Biaxial strain in the (001) plane at which GaAgHg2Te4 (I-42m) attains the wanted density

Sought is the biaxial strain in the (001) plane at which GaAgHg2Te4 (I-42m) has a density of 6.908 g/cm³, within 0.006 g/cm³. Calculations with HSE06 in VASP are used. Calculations can be carried out only at -2.25, -1.5, -0.75 and 0 %.

The calculation at -2.25 % yields 6.952 g/cm³.

It is known that stretching a crystal usually lowers its density. With the current value too high, -0.75 % was therefore chosen next, and 6.871 g/cm³ was obtained.

The linear estimate based on the last two runs is -1.44 %. Taking the nearest available setting, -1.5 %, yields 6.911 g/cm³.

Since the target is reached within the tolerance, the search is complete.